Calculations with GPAW, using PBE, are employed to determine the share of Si replaced by Ge at which the density of Si3C2 (Cm) equals 5.2 g/cm³ to within 0.1 g/cm³. Calculations are, however, available only at 0, 16.7, 66.7, 83.3 and 100 %, so the answer must be drawn from these settings alone.

The first run, at 0 %, gives 3.0 g/cm³. 16.7 % is taken next, because the first run, made at the outermost setting, returned a value that was too low and so left only one direction open. The value at 16.7 % is 3.4 g/cm³. The last step went in the right direction but not far enough, so the next run is at 83.3 %, further on. It gives 5.3 g/cm³. The result lies within the tolerance, so no further runs are needed. The runs, interpolated, suggest that 5.2 g/cm³ itself corresponds to approximately 79.8 %.